The aim here is a strain normal to the plane of 0.642 % for Ta2NbN3 (Cm), to within 0.100 %, by adjusting the biaxial strain in the (001) plane. Each trial is a calculation with PBE in SIESTA. It helps to keep in mind that the calculations cover just -2, -1, +1 and +2 %, and nothing beyond these settings.

A first calculation at +1 % yields −0.564 %. It is known that a crystal that is stretched in a plane usually gets thinner across it. Because the result obtained so far is too low, the next run uses −2 %, and it yields 1.214 %.

The last two points, joined by a straight line, suggest about −1.0 %. So the next run is at −1 %, the nearest setting, with a result of 0.580 %. This is close enough to the target of 0.642 %, so the search stops after three runs.